We searched among 12 films that contain silver for one with an ionisation energy of 5.655 eV, within 0.050 eV, calculating the ionisation energy with PBEsol in GPAW for one candidate at a time. Values of the band gap for all candidates are available from earlier calculations and are listed below.

| candidate | crystal structure | film | band gap (eV) |
|---|---|---|---|
| Ag2S(010) | Cmcm | 13.9 Å | 1.073 |
| Li2AgCl3(010) | Immm | 10.5 Å | 2.954 |
| CuAgAs2S2(100) | Pmn2_1 | 5.7 Å | 1.007 |
| GaAgTe2(110) | I-42d | 4.5 Å | 1.832 |
| TaAgO3(11-20) | R-3c | 5.5 Å | 2.180 |
| Ag2GeS3(010) | Cmc2_1 | 3.5 Å | 1.402 |
| TiAg4S4(100) | I-42m | 11.8 Å | 0.855 |
| CuAgBrCl(11-20) | P3m1 | 7.9 Å | 1.101 |
| CaGaAgSb2(11-20) | P3m1 | 4.5 Å | 1.076 |
| RhAgO2(10-10) | P6_3/mmc | 5.3 Å | 0.199 |
| AlAgSeS(010) | Cc | 4.1 Å | 2.529 |
| InAgSeS(11-20) | R3m | 3.8 Å | 2.535 |

The choice of candidates was guided by earlier results for films that contain silver, in which a larger band gap mostly goes together with a higher ionisation energy.

1. The first candidate, CuAgBrCl(11-20), gives an ionisation energy of 5.551 eV.
2. As the value lies below the target, the search continued with Ag2GeS3(010), which has a larger band gap of 1.402 eV and gives 5.330 eV.
3. Against the rule of thumb, Ag2GeS3(010) yields a value further from the target, so the band gap alone cannot account for the trend. We continued with the candidates still left. As the value lies below the target, the search continued with GaAgTe2(110), which has a larger band gap of 1.832 eV and gives 5.506 eV.
4. A straight line through the last two results puts the target at a band gap of about 2.196 eV. Of those left, TaAgO3(11-20) comes nearest (2.180 eV), and it gives 5.629 eV.

This crystal is therefore the one sought, and the search ended after four runs.